The question was which of 10 crystals that contain silicon would give a net spin moment per atom of 2.4 μB, with a tolerance of 0.1 μB. Candidates were calculated one after the other with PBE+U in VASP. The table below gives the volume per atom for each candidate, taken from calculations made earlier.

```
candidate     structure  volume per atom (Å³)
LiGd2Si3         P6/mmm                 19.73
LiCrSi2O6          C2/c                 10.65
Gd4Pt7Si2          Pbam                 18.93
Gd3RhSiGe          Pnma                 23.70
Gd2Pd7Si3        P6/mmm                 17.59
EuCrSi3          P6_3mc                 17.34
Eu2Pt3Si5          Ibam                 18.09
La2Mn2SiO7     P2_12_12                 14.79
Eu2AuPd3Si4       P-4m2                 18.70
Li2Mn5Si4O14         P1                 11.88
```

We used a trend seen in earlier results for crystals that contain silicon: a larger volume per atom mostly went with a larger net spin moment per atom. We started with La2Mn2SiO7, which gave 0.0 μB. Since the value was too low, the next candidate had a larger volume per atom. This was Gd3RhSiGe, with a volume per atom of 23.70 Å³, and it gave 3.6 μB. From the last two results, a linear estimate pointed to a volume per atom of about 20.73 Å³. Among the remaining candidates, LiGd2Si3 was closest, with 19.73 Å³, and its result was 2.4 μB. This crystal met the requirement, and no further candidates were checked.